**Searching crystals that contain cadmium for a target minimum direct gap**

Which of these 11 crystals that contain cadmium reaches a minimum direct gap of 1.556 eV, to within 0.100 eV? To find out, we run PBE calculations in VASP, one crystal after another. Here is the volume per atom for each candidate, as found in earlier calculations.

| candidate | volume per atom (Å³) |
|---|---|
| V2Cd2O7 (C2/m) | 14.73 |
| Na2CdSe2O6 (R-3m) | 15.50 |
| Cd2TeS (P-4m2) | 30.89 |
| ZnCd5Se6 (C2/m) | 23.82 |
| Mg7CdO8 (P2/m) | 10.14 |
| K2CdSiSe4 (I-4) | 31.23 |
| MgCd2HgTe4 (Cm) | 35.93 |
| Zn2CdS3 (I-4m2) | 22.02 |
| Mg4CdTe4S (Imm2) | 32.36 |
| Zn2Cd4Se3S3 (P3m1) | 25.86 |
| CdZnS2 (Pmn2_1) | 23.01 |

In earlier results for crystals that contain cadmium, the minimum direct gap was mostly smaller where the volume per atom was larger. We use that to pick the next candidate.

For V2Cd2O7, the first candidate, we get 2.641 eV. The result is above the target. Next is CdZnS2, whose volume per atom is larger at 23.01 Å³, and it comes out at 1.394 eV. A straight line through the last two results puts the target at a volume per atom of about 21.93 Å³. Of the candidates left, Zn2CdS3 comes nearest with 22.02 Å³, and it gives 1.541 eV. The result lies within the tolerance, which makes this crystal the answer.